Using PET-OMat-S in UPET 0.3.1, we look for the biaxial strain in the (001) plane that brings the strain normal to the plane of BP (zinc blende) to −1.285 %, within 0.100 %. What we have to work with is a fixed set of settings, namely -3, -1.5, +1.5 and +3 %.

The first run is at +1.5 %, and it comes out at −0.677 %. The value so far is too high, and since a crystal that is stretched in a plane usually gets thinner across it, the next setting to try is +3 %, which gives −1.320 %. This lands close enough to −1.285 %, so we are done after two runs.